### Finding a target mean nearest-neighbour distance for CoNi2PtSi4 (Pm) by varying the biaxial strain in the (010) plane

Using PBE in VASP 6.6.1, we calculate the mean nearest-neighbour distance of CoNi2PtSi4 (Pm) at several settings of the biaxial strain in the (010) plane, looking for the one that gives 2.301 Å within 0.001 Å. Runs are available at -2, -1, 0, +1 and +2 % and at no other settings.

Our starting point is 0 %, which gives 2.306 Å. It helps to recall that stretching a crystal usually moves its atoms apart. With the value too high, this points us toward -2 %, which gives 2.297 Å. From a linear estimate through the last two runs we get about -1.1 %, so we run at the nearest available setting, -1 %. It gives 2.301 Å. This is close enough: -1 % gives 2.301 Å, so the target of 2.301 Å is met after three runs.